This section finds the biaxial strain in the (001) plane that gives TaNbV (Imma) a volume per atom of 16.682 Å³, within 0.020 Å³. All runs used PBE as implemented in GPAW. Only -2.25, -1.5, -0.75 and 0 % are available as settings for the runs.

The first run, at 0 %, gives 16.905 Å³. The current result is too high. Because stretching a crystal usually gives it more volume, the search moved to -0.75 %, which gave 16.789 Å³.

From a straight line through the last two results, the target lies at about -1.44 %. At -1.5 %, the closest setting, the value is 16.674 Å³. The target was 16.682 Å³, and this result is within the tolerance. The search ended after three runs.